The question was at which share of Be replaced by Al the heat capacity at 300 K of BeRh (CsCl type) came to 21.18 J/(K·mol of atoms), within 0.20 J/(K·mol of atoms). This was answered by PET-OMAD-S calculations in UPET. Only the settings 0, 33.3, 66.7 and 100 % were available for runs.

A first calculation at 100 % gave 22.70 J/(K·mol of atoms). The result of the first run, made at an end of the range of settings, was too high. That left only the settings on one side. 33.3 % was tried next and gave 21.67 J/(K·mol of atoms). The last two results, joined by a straight line, put the target near 2 %. The next run was at 0 %, the closest available, and gave 20.90 J/(K·mol of atoms). The search ended without a match. The target, 21.18 J/(K·mol of atoms), lay between the results for 0 % and 33.3 %, two neighbouring settings, yet both missed it by more than the tolerance. 0 % came closest at 20.90 J/(K·mol of atoms). Linear interpolation put the target at roughly 12 %.

All runs described above are listed below in the order they were made.

```
share replaced (%)  isobaric heat capacity at 300 K (J/(K·mol of atoms))
100                                                                22.70
33.3                                                               21.67
0                                                                  20.90
```